Runs with PBEsol in Quantum ESPRESSO 7.5 are used to locate the strain along [110] under uniaxial stress at which the mean nearest-neighbour distance of GaP (zinc blende) equals 2.3460 Å, within 0.0008 Å. Settings that can be run are limited to -2, -1, 0, +1 and +2 %.

At +1 % the first run gives 2.3544 Å.
Current value: too high. Since stretching a crystal usually moves its atoms apart, the next setting is 0 %. Result: 2.3537 Å.
Right direction, too short a step. Run at -1 %: 2.3462 Å.
The target was 2.3460 Å, and this result is within tolerance. Done.